Which of 11 films that contain nitrogen has a density of states near the Fermi level of 0.27 states/eV per atom, within 0.02 states/eV per atom? Each candidate is calculated in turn. The calculations use PBE in VASP.

For each candidate, the mean nearest-neighbour distance is known from previous calculations. The table collects these values.

```
candidate      crystal structure                   film  mean nearest-neighbour distance (Å)
TiNbN2(001)             I4_1/amd                  8.7 Å                               2.1273
Zr2CN(010)                  C2/m                  8.2 Å                               2.2161
HfN(110)               rock salt                  6.4 Å                               2.1847
ZrTi2N3(010)                Immm                  8.8 Å                               2.0964
Ti2N(001)               I4_1/amd                  6.7 Å                               2.0542
WMoN2(11-20)                P3m1                  7.4 Å                               1.9928
Zr4C3N(11-20)               R-3m                  6.6 Å                               2.1591
WN(10-10)                      –  8 Å, W at the surface                               1.9848
Ta2Nb3N5(010)               Amm2                 14.8 Å                               2.1853
NbMoN2(11-20)              P-6m2                  4.4 Å                               2.0199
ZrHfCN(110)               P4/mmm                  6.9 Å                               2.2495
```

Earlier results for films that contain nitrogen show a trend. Those with a larger mean nearest-neighbour distance mostly have a lower density of states near the Fermi level. This guides the choice. The rule applies only to films that contain nitrogen.

The search starts with WN(10-10). The result is 0.51 states/eV per atom. The result is above the target. So a crystal with a larger mean nearest-neighbour distance comes next: TiNbN2(001), at 2.1273 Å. It yields 0.52 states/eV per atom. For TiNbN2(001), the value went the wrong way. The rule of thumb failed here. The mean nearest-neighbour distance alone does not decide. The search continues. Since the result is too high, the next candidate has a larger mean nearest-neighbour distance. This is ZrHfCN(110), at 2.2495 Å, and it gives 0.28 states/eV per atom. This crystal is the one sought. The search ends.